Using EAM in LAMMPS 22 Jul 2025, we calculate the elastic constant C33 of 10 crystals of space group P3m1 one after another until one reaches 163.13 GPa within 8.00 GPa.

Earlier calculations provide the volume per atom for every candidate, as the following table shows.

```
candidate  volume per atom (Å³)
Fe2Co5Pd3                12.504
CoNi2Pd                  12.167
Co3NiPt                  12.723
Al2Cu3Ag                 14.543
Ti2CuAg                  16.537
Co3PdPt2                 13.183
Fe8W3Mo                  12.872
NiCuMo                   13.729
TaFe8W3                  12.861
CoCuAu                   13.602
```

In earlier results for crystals of space group P3m1, the elastic constant C33 is mostly lower where the volume per atom is larger. This guides which candidate we examine next.

For Fe2Co5Pd3, the first candidate, we obtain an elastic constant C33 of 284.93 GPa. To bring the value down, we select Al2Cu3Ag, whose volume per atom of 14.543 Å³ is larger, and obtain 161.87 GPa. With this result, the search finds the crystal that matches the target of 163.13 GPa.